### Screening crystals that contain fluorine by band gap

Task: pick out, from 10 crystals that contain fluorine, one with a band gap of 3.939 eV (within 0.200 eV). The band gap comes from HSE06@PBE runs in GPAW, one crystal per run. The geometries come from an earlier relaxation with PBE. We start from the mean atomic mass, which is known for all candidates:

```
candidate                 mean atomic mass (u)
LiZnF3 (Cmcm)                               26
Cs2CaHgF6 (Fm-3m)                           62
Ca3ZnF8 (Cmmm)                              28
NaLiSb2F12 (R-3m)                           31
SrAgSeF (P4/nmm)                            73
CdPbF4 (R-3m)                               66
YF3 (Fm-3m)                                 36
NaBe2BO3F2 (R32)                            15
KMgF3 (cubic perovskite)                    24
CaMgF4 (I4_1md)                             23
```

Among crystals that contain fluorine, a higher mean atomic mass mostly goes with a smaller band gap. We use this to choose the next candidate. Our first choice is NaBe2BO3F2. The calculation gives 7.391 eV. The result is above the target. We move to Cs2CaHgF6, with a higher mean atomic mass of 62 u. Its result is 5.344 eV. That is too high. So we pick a crystal with a higher mean atomic mass: SrAgSeF, whose mean atomic mass is 73 u. It gives 1.976 eV. The last two results, joined by a straight line, point to a mean atomic mass of roughly 67 u. Next: CdPbF4 (66 u), result 4.580 eV. After four runs, the search stops without finding the crystal. The results and the guiding rule point to a mean atomic mass between 66 u and 73 u. No candidate left untried lies in that interval. The nearest was CdPbF4, with 4.580 eV.